Candidates from a set of 10 single layers that contain sulfur are calculated in turn, with PBE+rVV10L in VASP, until one has an electron affinity within 0.050 eV of 3.966 eV. The crystal structures were relaxed beforehand with PBE+D3(BJ). For each candidate, the band gap is already available from previous calculations.

```json
[
  {"candidate": "PtSeS", "band gap (eV)": 1.47},
  {"candidate": "Ti2SeS3", "band gap (eV)": 0.38},
  {"candidate": "ZrHf2S6", "band gap (eV)": 1.14},
  {"candidate": "Al2SeS", "band gap (eV)": 2.05},
  {"candidate": "ZrHfS4", "band gap (eV)": 1.09},
  {"candidate": "WMoS4", "band gap (eV)": 1.80},
  {"candidate": "BiSbS3", "band gap (eV)": 1.27},
  {"candidate": "HfSeS", "band gap (eV)": 0.71},
  {"candidate": "GaS", "band gap (eV)": 2.53},
  {"candidate": "ZrS2", "band gap (eV)": 1.08}
]
```

For single layers that contain sulfur, earlier results indicate that the electron affinity is mostly smaller where the band gap is larger. This serves as a guide.

The search starts with ZrHfS4, which gives 5.286 eV. The result exceeds the target. The next candidate should have a larger band gap, and GaS, at 2.53 eV, is chosen. It yields 3.780 eV. Since the value is too low, the search moves to a smaller band gap. Al2SeS, with 2.05 eV, gives 3.986 eV. The target was 3.966 eV. This crystal meets it within the tolerance, so the search stops here.